Calculations with PBE+D3(BJ), performed in the unnamed code, are used to determine the biaxial strain in the (0001) plane at which InSe (P6_3/mmc) attains a mean nearest-neighbour distance of 2.6522 Å, to within 0.0030 Å. The set of settings at which calculations were possible is limited to -4.5, -3, -1.5 and 0 %.

The search begins at −1.5 %, where the value obtained is 2.6464 Å.

At this stage the result is too low. It is known that stretching a crystal usually moves its atoms apart, and the search therefore moves to 0 %. This setting gives 2.6600 Å. No available setting meets the target. The target of 2.6522 Å lies between the results for the neighbouring settings −1.5 % and 0 %, yet neither result falls within the tolerance. The closer of the two is −1.5 %, with 2.6464 Å. Linear interpolation between them reaches the target at approximately −0.9 %.